Problem: which of 10 crystals of space group C2/c has a band gap on the k-point mesh of 2.23 eV, within 0.09 eV? The band gap on the k-point mesh is calculated with PBE+U in VASP, one candidate at a time. Zero stands for any gap under 0.1 eV. The formation energy of each candidate is known from earlier calculations:

<table>
<tr><th>candidate</th><th>formation energy (eV/atom)</th></tr>
<tr><td>Sr3Cr2IrO9</td><td>-2.46</td></tr>
<tr><td>MnFeSb2O6</td><td>-1.71</td></tr>
<tr><td>TlCoAsO4</td><td>-1.50</td></tr>
<tr><td>LiTiMnO4</td><td>-2.74</td></tr>
<tr><td>MgCdFeF6</td><td>-2.96</td></tr>
<tr><td>Sr3CoSi2O8</td><td>-3.10</td></tr>
<tr><td>Gd3Si2ClO8</td><td>-3.57</td></tr>
<tr><td>CaEu2O3</td><td>-3.12</td></tr>
<tr><td>Ba3CoPtO6</td><td>-2.27</td></tr>
<tr><td>BaInFeF7</td><td>-3.17</td></tr>
</table>

Earlier results for crystals of space group C2/c show that those with a higher formation energy mostly have a smaller band gap on the k-point mesh. This guides the choice of the next candidate.

Candidate one, Gd3Si2ClO8, has a band gap on the k-point mesh of 5.24 eV. Too high. Next is Ba3CoPtO6, chosen for its higher formation energy of -2.27 eV/atom, and it gives 2.27 eV. The search therefore ends here, after two runs, with the crystal that reaches 2.23 eV.